The band gap of YAl4GaN6 (Cm) depends on the biaxial strain in the (001) plane. We look for the biaxial strain in the (001) plane that gives 2.79 eV, within 0.01 eV. For this we run rev-vdW-DF2 calculations in CP2K. Before these calculations, all structures were relaxed with PBE. The runs are limited to -0.5, 0, +0.5 and +1 %.

We start at +0.5 %. The result is 2.75 eV. The result is below the target. We do not yet know the direction. A second run at +1 % gives 2.71 eV. The last two runs give a linear estimate of about 0.00 %. The nearest available setting is 0 %. There we get 2.79 eV. This value is close enough to the target. No further runs are needed.